Here the question is which of 11 single layers reaches an electron affinity of 5.07 eV, within 0.06 eV. We answer it by calculating one candidate after another with WC in GPAW. Before these calculations, the crystal structures had been relaxed with PBE.

For each candidate, earlier calculations already provide the band gap. The following table summarises these values.

```
candidate,band gap (eV)
Hf2TiSe2S4,0.3
Zn2CdHgCl8,2.7
PtSn3S8,1.5
MnPtSe4,0.3
ZnHgCl4,2.5
CrSiTe3,0.5
MnPtSe2S2,0.4
MoS2,1.6
ZnCdCl4,4.1
CaZnH4O4,2.9
HfSnS4,0.3
```

Earlier results indicate that, within single layers, the electron affinity is mostly smaller where the band gap is larger. This trend guides the selection. For the first candidate, CaZnH4O4, the calculation gives 1.44 eV. Since the value is too low, the search moves to MnPtSe4, whose band gap is smaller at 0.3 eV. Its result is 5.07 eV. At 5.07 eV, MnPtSe4 lies close enough to 5.07 eV, and two runs complete the search.